**Screening crystals that contain indium by mean nearest-neighbour distance**

Which of 12 crystals that contain indium has a mean nearest-neighbour distance of 2.7523 Å, within 0.0400 Å? We calculate the mean nearest-neighbour distance for one candidate at a time, with SevenNet-0 in SevenNet 0.13.0. Each candidate's mean atomic mass is already available:

```
candidate      structure  mean atomic mass (u)
Ga3InO6               Cm                    42
InNi           CsCl type                    87
Sc2InBN4              Cm                    34
La2GaInO6            R-3                    56
In2BAs3             P3m1                    78
In2Sn       antifluorite                   116
Zn2AlIn3O8          R-3m                    45
AlGaIn3P5         C222_1                    60
GaInAsP             Pmm2                    73
InCuAgPt            Pmmm                   120
InB3Sb2P2            R3m                    57
InCu4Ag            F-43m                    79
```

Earlier results show a rule for crystals that contain indium: if the mean atomic mass is higher, the mean nearest-neighbour distance is mostly larger too. The choice follows this rule. The first candidate is AlGaIn3P5, with a mean nearest-neighbour distance of 2.4808 Å. Since the value is too low, the next candidate has a higher mean atomic mass: In2BAs3 with 78 u, giving 2.4088 Å. In2BAs3 does not follow the rule of thumb, since its result is further from the target. So mean atomic mass is only a rough guide, and the search continues. Since the value is too low, the next candidate has a higher mean atomic mass: In2Sn with 116 u, giving 3.1441 Å. Fitting a straight line to the last two points suggests a mean atomic mass of about 96 u. The candidate closest to that is InNi (87 u): 2.7266 Å. That matches 2.7523 Å closely enough, and we have found our crystal.